Finding the share of Cs replaced by Rb that gives CsI (CsCl type) a chosen density

Calculations with PBEsol in Quantum ESPRESSO are used to find the share of Cs replaced by Rb at which the density of CsI (CsCl type) comes to 4.41 g/cm³, within 0.02 g/cm³. For this question the available settings are 0, 33.3, 66.7 and 100 %. No other values can be computed.

The search starts at 100 %, with a result of 4.28 g/cm³. A result below the target from the first run, made at an extreme setting, leaves only one side of the range to explore. The search therefore moves to 33.3 %, where the value is 4.57 g/cm³.

A linear estimate from the last two results places the target near 70 %, so the next run is at 66.7 %, the closest setting. It gives 4.42 g/cm³. The target, 4.41 g/cm³, is reached within the tolerance, so the search ends.